The aim is to find the share of Zn replaced by Pb at which the lattice parameter a of ZnTe (zinc blende) reaches 6.9439 Å, within 0.0600 Å. This is determined from TM calculations in VASP. No runs can be made at settings other than 0, 25, 75 and 100 %.

At 0 %, the first calculation gives 6.0574 Å. Starting from an extreme setting gave a value that is too low. That leaves settings on one side only, and the next run, with 25 %, gives 6.3600 Å. Fitting a straight line to the last two results puts the target near 73 %. The run is made at 75 %, the nearest available setting, giving 6.9235 Å. This run is within the tolerance. No further settings are tried.

Runs described in this section are collected below in the order they were carried out.

\begin{tabular}{lr}
\hline
share replaced (\%) & a (Å) \\
\hline
0 & 6.0574 \\
25 & 6.3600 \\
75 & 6.9235 \\
\hline
\end{tabular}